**Dependence of the maximum zone-centre phonon frequency without LO shift of ZrSiS (P4/nmm) on biaxial strain in the (001) plane**

This section locates, by PBEsol calculations in CP2K 2026.2, the biaxial strain in the (001) plane for which the maximum zone-centre phonon frequency without LO shift of ZrSiS (P4/nmm) equals 345.7 cm⁻¹ within 1.0 cm⁻¹. Calculations are available only at -2.4, -1.2, 0, +1.2 and +2.4 %.

The calculation at +1.2 %, the starting point, gives 349.0 cm⁻¹. The value is too high. One run cannot indicate the direction, so we add a second run at -1.2 %, which gives 388.3 cm⁻¹. The change went the wrong way. Reversing to +2.4 % gives 346.0 cm⁻¹. With this, the search for 345.7 cm⁻¹ is complete after three runs.